To find the biaxial strain in the (001) plane at which the in-plane stress of Si5Pb3 (Pmm2) is −0.62 GPa, within 0.10 GPa, I ran a series of calculations with PBEsol in the unnamed code. Bear in mind that the calculations can be set up at -2, -1, +1 and +2 % and at no other settings.

I started at +2 % and got 1.21 GPa. Since the value was too high and more stretching needs more tensile stress, the sensible next step was −1 %. It gave −0.67 GPa. Since this lies within the tolerance, the search was complete after two runs. An interpolation between the runs puts exactly −0.62 GPa at around −0.92 %.